The mean nearest-neighbour distance of Li2Si (R-3m) is to be brought to 2.530 Å, within 0.002 Å, by adjusting the strain along [0001] under uniaxial stress. All runs use PBE in SIESTA. The admissible settings are limited to -3, -2, -1 and 0 %.

A first calculation is made at -3 %, with the result 2.491 Å. At this stage the result is too low. It is known that stretching a crystal usually moves its atoms apart. The search therefore moves to -1 %, where the value is 2.518 Å.

From the last two runs, a linear estimate puts the target at approximately -0.1 %. The nearest setting that can be used is 0 %, which gives 2.531 Å. The search is complete after three runs: 0 % gives 2.531 Å, meeting the target.